**Screening crystals of space group Cm by effective electron mass**

Which of 11 crystals of space group Cm has an effective electron mass of 2.85 mₑ, within 0.01 mₑ? We calculate the effective electron mass candidate by candidate with r2SCAN in VASP 6.6.1.

For each candidate, the band gap is known from earlier calculations. The table lists these values.

| candidate | band gap (eV) |
|---|---|
| Y2Sc3Al3N8 | 1.280 |
| Zr2Sn2SeS7 | 0.575 |
| Sn4Se5S3 | 0.716 |
| Zn3Cd5Te2Se2S4 | 0.721 |
| BaSrSb2O6 | 1.112 |
| YScInN3 | 1.424 |
| ZnIn2TeSe3 | 1.101 |
| AlGa2In3As2P4 | 1.150 |
| Al2Se2S | 1.800 |
| Al6Sb3AsP2 | 0.903 |
| YSc3ZrHfO10 | 5.021 |

Among crystals of space group Cm, a larger band gap mostly goes with a larger effective electron mass, according to earlier results. We use this to pick the next candidate. We start with Sn4Se5S3. The calculation gives 0.35 mₑ. Since the result is too low, we go to a larger band gap: YSc3ZrHfO10, at 5.021 eV, gives 2.84 mₑ. With its value inside the tolerance around the target of 2.85 mₑ, this crystal completes the search after two runs.